# Reaching a set mean nearest-neighbour distance in RbI (rock salt) by adjusting the share of I replaced by Br

For RbI (rock salt), the share of I replaced by Br is varied until the mean nearest-neighbour distance reaches 3.5715 Å within 0.0100 Å. Each run is a PBEsol calculation in VASP. The data set covers 0, 25, 50, 75 and 100 % and no intermediate settings.

At 0 %, the starting run gives 3.6496 Å.

A first run at the edge of the range gave a value that was too high. Because settings remain on one side only, 25 % is tried next. It gives 3.6025 Å.

Drawing a straight line through the last two results puts the target near 41 %. The closest setting on offer, 50 %, gives 3.5499 Å.

No setting meets the tolerance. The target of 3.5715 Å lies between the results for 25 % and 50 %, which are neighbouring settings, but neither is close enough. The closer one is 50 %, with 3.5499 Å. A straight line between the two results reaches the target at about 40 %.

For reference, the runs described above appear in the following table in the sequence in which they were performed.

| share replaced (%) | mean nearest-neighbour distance (Å) |
|---|---|
| 0 | 3.6496 |
| 25 | 3.6025 |
| 50 | 3.5499 |